## The net spin moment per atom of crystals of space group Fd-3m and the choice of a suitable crystal

Among 9 crystals of space group Fd-3m, one is sought whose net spin moment per atom equals 0.51 μB within 0.06 μB. The candidates are calculated one after the other with PBE in Quantum ESPRESSO. For each candidate, the mean nearest-neighbour distance has already been calculated. The values are as follows.

```
candidate  mean nearest-neighbour distance (Å)
V3O4                                     1.957
CoPd                                     2.667
MgNiO2                                   2.113
Ru3O4                                    2.043
FeNiO2                                   2.115
Fe                                       2.474
CdNiO2                                   2.199
Co                                       2.431
MnO2                                     1.921
```

Among crystals of space group Fd-3m, a larger mean nearest-neighbour distance has in earlier results mostly gone with a larger net spin moment per atom, and the search is guided accordingly. For Fe, the first candidate, the calculation gives 2.38 μB. The value is too high. Taking V3O4 next, whose mean nearest-neighbour distance is 1.957 Å and thus smaller, gives 0.30 μB. The last two results suggest, by a linear estimate, a mean nearest-neighbour distance of about 2.009 Å. Ru3O4 is closest among those left, at 2.043 Å. It yields 0.04 μB. Against the rule of thumb, the result for Ru3O4 lies further from the target. Evidently the mean nearest-neighbour distance does not account for everything, and the search goes on. To raise the result, the search moves to a larger mean nearest-neighbour distance: CdNiO2, with 2.199 Å, gives 0.50 μB. As this agrees with the target value of 0.51 μB within the tolerance, this crystal is the one sought.